Identifying a crystal of suitable maximum atomic spin moment among crystals that contain magnesium

Among 9 crystals that contain magnesium, the aim is to find one whose maximum atomic spin moment equals 2.47 μB to within 0.10 μB. Candidates are calculated one after another with LDA in CP2K. The crystal structures used in these calculations had previously been relaxed with PBEsol. The table below lists the density of states near the Fermi level of every candidate, taken from earlier calculations.

```
candidate         DOS within 0.2 eV of the Fermi level (states/eV per atom)
MgMnO2 (P4/mmm)                                                         0.3
MgMnGe2N4 (Cm)                                                          0.1
MgFe2O3 (I4/mmm)                                                        0.3
MgMnGe (P4/nmm)                                                         0.5
MgCoO2 (P4/mmm)                                                         0.7
Mg4VN4 (P-43m)                                                          0.3
MgFeO2 (P4/mmm)                                                         0.4
Mg3V2As3 (R32)                                                          0.5
MgCuGeSnO6 (R3)                                                         0.4
```

Among crystals that contain magnesium, a higher density of states near the Fermi level mostly goes with a smaller value of maximum atomic spin moment, according to earlier results. The search makes use of this.

The search starts with MgFeO2, whose maximum atomic spin moment comes out as 2.74 μB. Too high a value calls for a higher density of states near the Fermi level, so Mg3V2As3 (0.5 states/eV per atom) follows. It gives 2.42 μB. The crystal therefore meets the requirement, and no further candidate is examined.